### Tuning the lattice parameter a of KNaTa2S6 (P4/mmm) by pressure

Target: a lattice parameter a of 4.853 Å ± 0.006 Å for KNaTa2S6 (P4/mmm). Parameter varied: pressure. Method: PET-OMat-S, UPET 0.3.1. No setting other than 0, 2, 4 and 8 GPa can be used in the runs.

First setting: 8 GPa. Result: 4.721 Å.

At this stage the result is too low, and pressure usually shortens the lattice parameters. Setting 4 GPa is therefore run next. It gives 4.780 Å.

On a linear estimate the target lies at about -0.9 GPa. Of the settings available, 0 GPa is nearest. It gives 4.850 Å.

That lies within the tolerance, and no further runs are needed.